### Candidates for a given isotopically pure lattice thermal conductivity at 300 K from crystals of space group Pnnm

The goal is to find, among 8 crystals of space group Pnnm, a crystal with an isotopically pure lattice thermal conductivity at 300 K of 42.0 W/(m K). A deviation of 0.6 W/(m K) is accepted. The isotopically pure lattice thermal conductivity at 300 K of each candidate is computed separately with PBEsol in VASP 6.6.1.

For each candidate, the Debye temperature is already available from earlier calculations. These values are collected in the following table.

```
candidate,elastic Debye temperature (K)
RuAs2,478.36
RuP2,655.95
OsP2,558.71
OsSe2,382.67
FeSe2,486.32
OsAs2,434.62
FeP2,794.57
FeAs2,534.06
```

Within crystals of space group Pnnm, the Debye temperatures and isotopically pure lattice thermal conductivities at 300 K from earlier results mostly rise together. A higher Debye temperature thus points to a higher isotopically pure lattice thermal conductivity at 300 K. This guides which candidate is tried next.

First, OsAs2 is calculated. The result is 31.5 W/(m K).

This is too low. A crystal with a higher Debye temperature is next: FeAs2, with 534.06 K. It gives 38.3 W/(m K).

The target is estimated at a Debye temperature of about 588.17 K by a straight line through the last two points, and OsP2, with 558.71 K, is the closest remaining choice. It gives 44.9 W/(m K).

The search does not find the wanted crystal. Its Debye temperature is expected between 534.06 K and 558.71 K, according to the results and the guiding rule. No untried candidate has a Debye temperature in that interval. The best result so far belongs to OsP2, with 44.9 W/(m K). This conclusion rests on three runs in total.